We seek the thickness of a film with (110) faces at which the ionisation energy of AlSb (zinc blende) comes to 4.812 eV, within 0.002 eV. Each run is a calculation with PBE in Quantum ESPRESSO. Calculations can be run only at the settings 6.6, 11, 15.4 and 19.8 Å.

The first run, at 11 Å, gives 4.833 eV. The first result is too high. A second run at 19.8 Å is needed to see the trend, and it gives 4.811 eV. With this result the target is met within the tolerance. In total the search took two runs.